Screening single layers by electron affinity

Here the goal is an electron affinity of 5.54 eV, to within 0.07 eV, among 12 single layers. I did the calculations one by one with LDA in VASP. Before these calculations, the geometries had already been relaxed with r2SCAN+D3(BJ). The table below lists the band gap of every candidate, as known from earlier calculations.

| candidate | band gap (eV) |
|---|---|
| Pt2Sn3S10 | 1.601 |
| MoTe4Br | 1.060 |
| ThTe2I2 | 1.414 |
| SiSbTe3 | 1.005 |
| ZrSn2S6 | 0.848 |
| GaSe | 1.907 |
| Bi4Sb2Te9 | 0.686 |
| GaIn2Se3 | 1.556 |
| PbI2 | 2.371 |
| HfSn3S8 | 0.848 |
| Sn2SeS3 | 0.864 |
| Sn3TeSe8 | 0.342 |

Earlier results for single layers suggest that the electron affinity is mostly smaller when the band gap is larger. That guided my choice.

For ThTe2I2, my first candidate, the electron affinity is 4.27 eV. The value is too low, so Sn3TeSe8 is tried next for its smaller band gap of 0.342 eV. It gives 5.47 eV. This is the one, and the search ends here.